Which biaxial strain in the (0001) plane gives LaYO3 (P-3m1) a birefringence of 0.007, within 0.001? We find out by calculation with LDA in VASP. Only the settings 0, +1.2, +2.4 and +3.6 % are open to us.

First run: at 0 %, the result is -0.015. The first run used an extreme setting. Its value is too low. Only settings on one side remain. The next run uses +2.4 %. It gives 0.003.

Right direction, not yet far enough. The run at +3.6 % yields 0.007. This meets the target. At +3.6 %, the value is 0.007. The search took three runs.

Here is the full list of runs, in the order in which they were made.

```
strain (%),"birefringence, extraordinary less ordinary index"
0,-0.015
2.4,0.003
3.6,0.007
```